Which of 14 crystals that contain carbon has an elastic constant C11 of 406.72 GPa within 10.00 GPa? To answer this, candidates were calculated one after another using PET-OMat-S as implemented in UPET 0.3.1.

The volume per atom of each candidate, as known from earlier calculations, is listed in the table below.

| candidate | structure | volume per atom (Å³) |
|---|---|---|
| Ge5C3 | P-43m | 14.7 |
| CrMoCN | P-6m2 | 9.2 |
| TiMoC | I4_1md | 12.9 |
| HfNbCN | I4_1md | 11.7 |
| TaSi2SnC2 | P3m1 | 14.4 |
| HfTiAl3C4 | P-6m2 | 11.4 |
| TiTaNbC3 | P3m1 | 11.0 |
| SnC | zinc blende | 16.4 |
| ScTiInC | P-6m2 | 16.8 |
| Si4Ge3SnC8 | R3m | 11.8 |
| TiVCN | P3m1 | 9.5 |
| Mn2Cr2C | P4/mmm | 10.6 |
| Nb2W2CN | P4mm | 13.0 |
| Ti4ZnSnC2 | P-6m2 | 14.5 |

The choice of the next candidate draws on earlier results for crystals that contain carbon, in which a larger volume per atom was mostly accompanied by a lower elastic constant C11.

The first calculation, for TaSi2SnC2, yields an elastic constant C11 of 304.62 GPa.

As the result falls short of the target, we turned to TiMoC, whose volume per atom is smaller (12.9 Å³). The calculated value is 408.49 GPa.

This crystal meets the requirement, and no further candidates were examined.